### Which biaxial strain in the (001) plane gives SiSnC2 (P-4m2) the wanted volume per atom

The volume per atom of SiSnC2 (P-4m2) should come to 13.167 Å³, within 0.020 Å³. The question is which biaxial strain in the (001) plane achieves this, and PBE calculations in VASP 6.6.1 settle it. Runs were possible at a fixed set of values, namely 0, +0.8, +1.6 and +2.4 %.

The search begins at +1.6 %, which gives 13.425 Å³.

The value stands too high at this point. Because stretching a crystal usually gives it more volume, the right move is clear. The search goes to 0 %. There it finds 13.175 Å³. That is within the tolerance, so the search ends here.